This search looks for the biaxial strain in the (100) plane at which the in-plane stress of CsKIBr (P4mm) equals -0.29 GPa within 0.03 GPa. Each run is a PET-OMAD-S calculation in UPET. The available settings are -2, -1, +1 and +2 %. I cannot run the calculation at any other value.

The first run, at -1 %, gives -0.17 GPa.

The value so far is too high. Since more stretching needs more tensile stress, I moved to -2 %, which gave -0.31 GPa.

This result is close enough to the target of -0.29 GPa, and I end the search after two runs.